### Finding the biaxial strain in the (100) plane at which KNbO3 (Amm2) reaches a target volume per atom

The aim of this numerical experiment is to find the biaxial strain in the (100) plane at which the volume per atom of KNbO3 (Amm2) reaches 12.38 Å³, within 0.02 Å³, using PBEsol calculations in Quantum ESPRESSO 7.5. Only the settings -2.25, -1.5, -0.75 and 0 % are admissible in the runs, which means that the search proceeds over these values alone.

At 0 %, the starting point of the search, the result is 12.82 Å³. As the current result is too high and stretching a crystal usually gives it more volume, the search continues on the side this indicates, with −1.5 %. That run gives 12.52 Å³. A linear estimate based on the two latest runs puts the target near −2.20 %. Running at −2.25 %, the nearest available setting, we obtain 12.38 Å³. Since this falls inside the tolerance, the search ends, after three runs in total.